Which of the crystals of space group R-3 that contain oxygen has the minimum direct gap we want

So we have 9 crystals of space group R-3 that contain oxygen to pick from. Target minimum direct gap: 3.637 eV, tolerance 0.100 eV. Calculations are PBEsol in VASP 6.6.1, one crystal at a time.

The table below shows the formation energy for each candidate. We have these from earlier calculations.

| candidate | formation energy (eV/atom) |
|---|---|
| Sr3TeO6 | -2.44 |
| TaHO3 | -1.88 |
| CuSbC2O6 | -1.14 |
| Na2BiPO6 | -1.51 |
| Li8GeO6 | -1.95 |
| Sr2TaAlO6 | -3.20 |
| WSnH2O6 | -1.51 |
| Li16Ta2P8O | -0.82 |
| MgTiAl2O6 | -3.01 |

Earlier results on crystals of space group R-3 that contain oxygen tell us something. Formation energies and minimum direct gaps mostly move in opposite directions there. A higher formation energy points to a smaller minimum direct gap. That guides the search.

First candidate: MgTiAl2O6. Result: 3.387 eV. The value is too low, so we move to a lower formation energy. We take Sr2TaAlO6 (-3.20 eV/atom) and get 3.590 eV. That is close enough to 3.637 eV. We are done after two runs.